## Adjusting the minimum direct gap of BaO2 (I4/mmm) by strain along [110] under uniaxial stress

For BaO2 (I4/mmm), the task is to locate the strain along [110] under uniaxial stress that gives a minimum direct gap of 2.63 eV, with a tolerance of 0.01 eV. The runs are done with r2SCAN in the unnamed code. Runs exist for -1.5, 0, +1.5 and +3 % and for no other settings, so the question has to be answered on this grid.

We start at 0 % and obtain 2.69 eV. This value lies above the target. One run alone does not tell us in which direction to go, so we try +1.5 % next and obtain 2.65 eV. The change was in the right direction, yet too small. Going further, to +3 %, gives 2.63 eV. This agrees with the target within the tolerance, which concludes the search.